### Searching over the strain along [11-20] under uniaxial stress for a wanted uniaxial stress of SiGe (P6_3/mmc)

Here we search for the strain along [11-20] under uniaxial stress that gives SiGe (P6_3/mmc) a uniaxial stress of 2.7 GPa, to within 0.3 GPa. The calculations are done with PET-OMat-S, using UPET 0.3.1. Before we look for an answer, keep in mind that calculations can only be run at a fixed set of settings, namely -2.4, -1.2, +1.2 and +2.4 %.

The first run, at -2.4 %, gives -3.4 GPa. At this point the result is too low. Here a basic fact helps us: more stretching needs more tensile stress. Following it, we choose -1.2 % for the next run and obtain -1.7 GPa. The last two runs define a straight line, and that line reaches the target near +1.9 %. The closest setting on offer is +2.4 %. It gives 2.9 GPa. We have reached 2.7 GPa within the tolerance, and the search ends here.